### The band gap of crystals of space group Cm and a search for a target value

The task: among 14 crystals of space group Cm, find one whose band gap is 0.74 eV, within 0.10 eV. We run PBE in Quantum ESPRESSO 7.5 for one crystal at a time. Earlier calculations give the formation energy of each candidate. Here they are.

```json
[
  {"candidate": "Y2In3BN6", "formation energy (eV/atom)": -0.391},
  {"candidate": "HfSiN2O", "formation energy (eV/atom)": -1.776},
  {"candidate": "Al3Ga2As3P2", "formation energy (eV/atom)": -0.472},
  {"candidate": "MgZnPb2Te4", "formation energy (eV/atom)": -0.483},
  {"candidate": "ZnCdPb4O6", "formation energy (eV/atom)": -1.027},
  {"candidate": "LuAlGaInO6", "formation energy (eV/atom)": -2.386},
  {"candidate": "Al2GaIn2N5", "formation energy (eV/atom)": -0.562},
  {"candidate": "ZnBe5O6", "formation energy (eV/atom)": -2.451},
  {"candidate": "Al3GaIn2P3N3", "formation energy (eV/atom)": -0.468},
  {"candidate": "Co5Cu", "formation energy (eV/atom)": 0.074},
  {"candidate": "AlGaInSb3", "formation energy (eV/atom)": -0.127},
  {"candidate": "Ga4In2As3N3", "formation energy (eV/atom)": -0.072},
  {"candidate": "Al3Ga3AsN5", "formation energy (eV/atom)": -0.608},
  {"candidate": "B8PN7", "formation energy (eV/atom)": -0.865}
]
```

To choose, we use what earlier results show for crystals of space group Cm. Those with a higher formation energy mostly have a smaller band gap. The first candidate is LuAlGaInO6. Its band gap comes out as 2.27 eV. Too high. The next candidate should have a higher formation energy. We choose ZnCdPb4O6, whose formation energy is −1.027 eV/atom, and get 1.46 eV. That is too high. So next we pick a crystal with a higher formation energy: Al2GaIn2N5, at −0.562 eV/atom. It gives 1.06 eV. From the last two results, a straight line points to a formation energy of roughly −0.190 eV/atom. We take AlGaInSb3, with −0.127 eV/atom, as the closest. It gives 0.00 eV. A straight line through the last two results puts the target at a formation energy of about −0.431 eV/atom. Of the crystals left, Al3GaIn2P3N3 comes nearest, at −0.468 eV/atom. It gives 0.83 eV. So the search ends here, after five runs. This is the crystal we wanted.